The aim is to find the share of Cd replaced by Zn at which Cd2TeSe (P3m1) has a mean nearest-neighbour distance of 2.5621 Å, to within 0.0040 Å. The runs use PBEsol in the unnamed plane-wave code. The available settings are 0, 33.3, 50, 83.3 and 100 %, and no others.

Run one is at 50 % and yields 2.5523 Å. That falls short of the target. A second run at 33.3 % should show the direction, and it gives 2.5629 Å. Good enough. The search is finished. By interpolation between the runs, the exact target of 2.5621 Å would lie at about 34.6 %.